# Finding a crystal with a chosen band gap among sheets that contain bromine

This section searches 10 sheets that contain bromine for a band gap of 2.087 eV, with a tolerance of 0.100 eV. The band gap is calculated for each candidate in turn, with rev-vdW-DF2 in Quantum ESPRESSO.

Earlier calculations provide the mean nearest-neighbour distance for all candidates, shown in the table.

```json
[
  {"candidate": "InBr3", "form": "2 layers", "mean nearest-neighbour distance (Å)": 2.7118},
  {"candidate": "GePbPBr", "form": "single layer", "mean nearest-neighbour distance (Å)": 2.6417},
  {"candidate": "PbBrF", "form": "single layer", "mean nearest-neighbour distance (Å)": 2.7540},
  {"candidate": "PbBr2", "form": "parallel, Br over Br", "mean nearest-neighbour distance (Å)": 3.0560},
  {"candidate": "Ge2PBr", "form": "2 layers", "mean nearest-neighbour distance (Å)": 2.4986},
  {"candidate": "CdBr2", "form": "turned 180°, Br over Br", "mean nearest-neighbour distance (Å)": 2.8001},
  {"candidate": "CuBr2", "form": "3 layers", "mean nearest-neighbour distance (Å)": 2.4191},
  {"candidate": "PbIBr", "form": "single layer", "mean nearest-neighbour distance (Å)": 3.1241},
  {"candidate": "PdBr2", "form": "2 layers", "mean nearest-neighbour distance (Å)": 2.6458},
  {"candidate": "SnPbBr4", "form": "2 layers", "mean nearest-neighbour distance (Å)": 3.0197}
]
```

Among sheets that contain bromine, a larger mean nearest-neighbour distance has mostly gone with a larger band gap in earlier results, and the search uses this as a guide.

First, PbBr2 is calculated. Its band gap is 2.653 eV. Since the value is too high, the search turns to a smaller mean nearest-neighbour distance, choosing SnPbBr4 (3.0197 Å). It gives 2.139 eV. That matches the target of 2.087 eV, and the search stops with this crystal.